**The maximum zone-centre phonon frequency without LO shift of crystals of space group I-4: locating a crystal with a wanted value**

Here it is shown how one of 12 crystals of space group I-4 can be found with a maximum zone-centre phonon frequency without LO shift within 30.00 cm⁻¹ of 385.55 cm⁻¹. Each calculation is made with MACE-MPA-0 in MACE and covers a single candidate. From earlier calculations, the bulk modulus is already available for every candidate. These values are shown below.

<table>
<tr><th>candidate</th><th>bulk modulus (GPa)</th></tr>
<tr><td>Zn4SiGeO8</td><td>122.62</td></tr>
<tr><td>GaCuBSe4</td><td>42.46</td></tr>
<tr><td>Zn4SiSnO8</td><td>109.99</td></tr>
<tr><td>Be2GeSnAs4</td><td>64.72</td></tr>
<tr><td>Si4GeC5</td><td>206.32</td></tr>
<tr><td>Al2CuAgS4</td><td>66.67</td></tr>
<tr><td>CaCu2SnSe4</td><td>46.45</td></tr>
<tr><td>CaCu2GeSe4</td><td>48.29</td></tr>
<tr><td>CaCu2PbSe4</td><td>41.62</td></tr>
<tr><td>AlGa4N5</td><td>156.59</td></tr>
<tr><td>AlIn4SbP4</td><td>67.62</td></tr>
<tr><td>BAsO4</td><td>46.51</td></tr>
</table>

The choice of candidates can be guided by earlier results for crystals of space group I-4. In those, the maximum zone-centre phonon frequency without LO shift was mostly higher when the bulk modulus was higher.

The search is started with CaCu2GeSe4. Its maximum zone-centre phonon frequency without LO shift comes out as 224.22 cm⁻¹. A higher bulk modulus should bring the value up, so AlIn4SbP4 is chosen, with 67.62 GPa. Its result is 379.76 cm⁻¹. Since the result is close enough to the target, 385.55 cm⁻¹, this crystal is taken as the answer.